Screening crystals of three elements by effective electron mass

Goal: an effective electron mass of 0.792 mₑ, to within 0.060 mₑ. The candidates are 15 crystals of three elements. PBE calculations in CP2K 2026.2 are run for one at a time.

From earlier calculations, we already have the band gap for each candidate:

```json
[
  {"candidate": "Ti3GeO8", "structure": "C2/m", "band gap (eV)": 1.323},
  {"candidate": "TaNbSe5", "structure": "Pmn2_1", "band gap (eV)": 0.645},
  {"candidate": "YPS4", "structure": "I-4", "band gap (eV)": 1.716},
  {"candidate": "Li3AsTe4", "structure": "I-42m", "band gap (eV)": 0.525},
  {"candidate": "Sc2GaN3", "structure": "C2/m", "band gap (eV)": 0.864},
  {"candidate": "HfTiO4", "structure": "Pmmn", "band gap (eV)": 2.245},
  {"candidate": "Na3NbO8", "structure": "I-42m", "band gap (eV)": 2.740},
  {"candidate": "Y4GaN5", "structure": "R-3m", "band gap (eV)": 0.596},
  {"candidate": "RbSb2S4", "structure": "P-1", "band gap (eV)": 1.194},
  {"candidate": "AsPO5", "structure": "Cc", "band gap (eV)": 2.565},
  {"candidate": "GaAlN2", "structure": "P-6m2", "band gap (eV)": 1.625},
  {"candidate": "GaIn2P3", "structure": "C222_1", "band gap (eV)": 0.688},
  {"candidate": "Zn5HgS6", "structure": "P3m1", "band gap (eV)": 0.850},
  {"candidate": "KNbO3", "structure": "R3m", "band gap (eV)": 2.473},
  {"candidate": "Cs2HF", "structure": "R-3m", "band gap (eV)": 3.053}
]
```

Among crystals of three elements, a larger band gap mostly goes with a larger effective electron mass. Earlier results show this. We use it to pick the next candidate.

1. The first candidate is GaIn2P3. Its effective electron mass comes out at 0.054 mₑ.
2. That is too low. So a crystal with a larger band gap comes next: YPS4, whose band gap is 1.716 eV. It gives 2.666 mₑ.
3. A straight line through the last two results puts the target at a band gap of about 0.978 eV. Of those left, Sc2GaN3 comes nearest, at 0.864 eV. It gives 0.373 mₑ.
4. The value is below the target. Next is Ti3GeO8, with a larger band gap of 1.323 eV. It gives 0.765 mₑ.

This is within the tolerance. It is the crystal we were looking for.